At what strain along a shortest lattice vector under uniaxial stress does the film height of NaSbTeSe (single layer) reach 9.666 Å, within 0.005 Å? Calculations with rev-vdW-DF2 in VASP were used to find out. Calculations are available only at the following settings: -2.4, -1.2, 0, +1.2 and +2.4 %.

At -1.2 %, the starting point, the result is 9.654 Å. The result lies below the target. To learn which way to move, a second run was made at -2.4 %, and it gives 9.677 Å. Here the available settings are simply too coarse. The target of 9.666 Å falls between neighbouring settings -2.4 % and -1.2 %, and neither result is within the tolerance. Interpolating in a straight line gives about -1.8 %. The closest actual result is 9.677 Å, for -2.4 %.